Which of these 9 films that contain sulfur has an electron affinity of 2.5 eV, give or take 0.1 eV? We work through them one by one with PBEsol runs in VASP 6.6.1.

Below is the mean nearest-neighbour distance per candidate, as found in earlier calculations.

| candidate | crystal structure | film | mean nearest-neighbour distance (Å) |
|---|---|---|---|
| GaBSO2(010) | Ima2 | 13.5 Å | 1.6561 |
| BaSnS2(010) | P2_1/c | 6.0 Å | 2.6711 |
| Mg2Zn2SeS3(11-20) | P3m1 | 7.9 Å | 2.3321 |
| Sn2SeS(11-20) | R-3m | 8.3 Å | 2.6710 |
| ZnCdTeS(110) | – | 9 Å, S at the surface | 2.4503 |
| Zn5TeSe2S2(11-20) | R3m | 7.9 Å | 2.3520 |
| CdPbSeS(11-20) | R3m | 4.1 Å | 2.5712 |
| V4GaS8(001) | F-43m | 4.8 Å | 2.2668 |
| Hf2SN2(11-20) | P6_3/mmc | 5.3 Å | 2.1377 |

Earlier work on films that contain sulfur suggests a rule of thumb: where the mean nearest-neighbour distance is larger, the electron affinity is mostly smaller. We follow it here.

We started with BaSnS2(010). Its electron affinity comes out at 2.0 eV. Too low, so we chose ZnCdTeS(110), with a smaller mean nearest-neighbour distance of 2.4503 Å. It gives 4.5 eV. A straight line through the last two results puts the target at a mean nearest-neighbour distance of about 2.6269 Å. Of those left, Sn2SeS(11-20) (2.6710 Å) is closest, and it gives 3.8 eV. Search closed after three runs without a hit. Going by the results so far and the rule we used to steer the search, the crystal we want should have a mean nearest-neighbour distance between 2.6710 Å and 2.6711 Å, but none of the remaining candidates falls in that window. The closest was BaSnS2(010), at 2.0 eV.